We are looking among 12 crystals that contain ruthenium for one with a Debye temperature of 399.7 K, give or take 8.0 K. Candidates are calculated one by one with SevenNet-l3i5 in SevenNet 0.13.0. For reference, the known values of mean atomic mass are:

```
candidate    structure  mean atomic mass (u)
Ba2TaRuO6       P4/mmm                  65.3
RuSi         CsCl type                  64.6
Ni6Ru2Si3Ge         Pm                  59.3
RuGeO4            Cmmm                  39.6
NbRuPb2O6       P4/mmm                  70.4
CoRuSi4           R-3m                  45.4
FeRu2Sn        Heusler                  94.2
TiCoRuSi6         Imm2                  41.8
Al4Co2RhRu      I4/mmm                  53.7
Sr2RuPbO6       P4/mmm                  58.0
ScTaFeRu          P4mm                  95.7
AlRu         CsCl type                  64.0
```

The choice is guided by earlier results for crystals that contain ruthenium, where a higher mean atomic mass usually came with a lower Debye temperature.

Starting with TiCoRuSi6, we get a Debye temperature of 470.7 K. Above target, so on to Sr2RuPbO6, where the mean atomic mass is higher (58.0 u). It gives 394.1 K. This is the crystal we were looking for, so the search stops after two runs.